Among 8 crystals of space group P3m1, we seek one whose effective electron mass is 0.15 mₑ, to within 0.01 mₑ. Runs in GPAW 26.7.0 with r2SCAN give the effective electron mass candidate by candidate.

The minimum direct gap of each candidate is known from earlier calculations and appears below.

```json
[
  {"candidate": "Cd6TeSeS4", "minimum direct gap (eV)": 0.30},
  {"candidate": "CdPbS2", "minimum direct gap (eV)": 2.12},
  {"candidate": "AlGa2As2P", "minimum direct gap (eV)": 1.56},
  {"candidate": "Cd7HgSe8", "minimum direct gap (eV)": 0.67},
  {"candidate": "CdPbTe2", "minimum direct gap (eV)": 1.63},
  {"candidate": "YAlN2", "minimum direct gap (eV)": 2.94},
  {"candidate": "MgZn7Se2S6", "minimum direct gap (eV)": 2.16},
  {"candidate": "CdPbSe2", "minimum direct gap (eV)": 1.89}
]
```

Earlier results for crystals of space group P3m1 show a trend: the minimum direct gaps and effective electron masses mostly rise together. This trend steers the choice of the next candidate. The candidate CdPbSe2 goes first and gives 0.37 mₑ. Since the value is too high, we choose Cd7HgSe8, whose minimum direct gap is smaller at 0.67 eV. Its result is 0.08 mₑ. The value is too low. Next comes AlGa2As2P, with a larger minimum direct gap of 1.56 eV, and it gives 0.10 mₑ. That is too low, so the next candidate has a larger minimum direct gap: CdPbTe2, at 1.63 eV. It gives 0.33 mₑ. After four runs, no candidate remains in the expected range. Judging by the results and the rule behind the search, the wanted crystal should have a minimum direct gap between 1.56 eV and 1.63 eV. No untried crystal lies there. The closest result comes from AlGa2As2P, with 0.10 mₑ.